The goal is a volume per atom of 23.51 Å³, within 0.50 Å³. There are 11 crystals of space group P4/nmm to choose from, and each is calculated with PBE in the unnamed plane-wave code only when needed.

For every candidate, the mean atomic mass is already available:

| candidate | mean atomic mass (u) |
|---|---|
| GaSiP | 43 |
| Cr2C | 39 |
| CoSi | 44 |
| LiHgS | 80 |
| PtW5Te | 177 |
| BiOF | 81 |
| CsTlAs | 137 |
| RuH2Cl | 35 |
| BaMgAsF | 64 |
| PtSb2 | 146 |
| Zn2Sb | 84 |

Among crystals of space group P4/nmm, earlier results show that a higher mean atomic mass mostly goes with a larger volume per atom. We use this to choose the next candidate.

As a first candidate, RuH2Cl gives 18.01 Å³.

That is too low, so the next candidate should have a higher mean atomic mass: BaMgAsF, with 64 u. It gives 23.63 Å³.

That is within the tolerance, so this crystal is the answer, found after two runs.